Here we want to know what share of Cs replaced by Rb brings the transverse speed of sound of CsF (rock salt) to 1.52 km/s, within a tolerance of 0.02 km/s. Each step is a calculation with PET-OMAD-S using UPET 0.3.1. Keep in mind that runs can only be done at the following settings: 0, 25, 50, 75 and 100 %.

Starting at 100 %, the result is 1.95 km/s. Because we started at an extreme setting and the result was too high, there is only one direction left to go. Next comes 50 %, which gives 1.70 km/s. From the last two runs, a linear estimate puts the target at roughly 14 %. We take 25 %, the nearest available setting, and obtain 1.60 km/s. Next, we draw a straight line through the last two points. It meets the target near 5 %, so we run at 0 %, the closest setting, and get 1.52 km/s. Since this lies within the tolerance, no further runs are needed.